For ScRh (CsCl type), the task is to locate the share of Rh replaced by Au that gives a lattice parameter c of 5.523 Å, with a tolerance of 0.010 Å. The runs are done with PBEsol in VASP 6.6.1. The calculations can only be run at the following settings: 0, 33.3, 66.7 and 100 %.

The search begins at 66.7 %, where the value is 5.795 Å. The result is too high, but from one point we cannot yet see the direction. A second run at 33.3 % gives 5.652 Å.

Drawing a straight line through the last two results, we expect the target near 3 %. We run the closest available setting, 0 %, and obtain 5.526 Å. This result is close enough to the target of 5.523 Å, and the search stops after three runs.